Finding the strain along [001] under uniaxial stress that gives MgAlInO4 (Imma) a target volume per atom

The question here is at which strain along [001] under uniaxial stress the volume per atom of MgAlInO4 (Imma) reaches 11.32 Å³, within 0.01 Å³, and we answer it with SevenNet-0+D3(BJ) calculations in SevenNet. Only the settings -2, -1, 0, +1 and +2 % are available for runs, so the search is limited to these.

Starting from 0 %, the result is 11.30 Å³.
Our current value is too low. Physics points the way here: stretching a crystal usually gives it more volume. Following that, we moved to +1 % and obtained 11.33 Å³.
That is close enough to the target of 11.32 Å³, and no further runs are needed.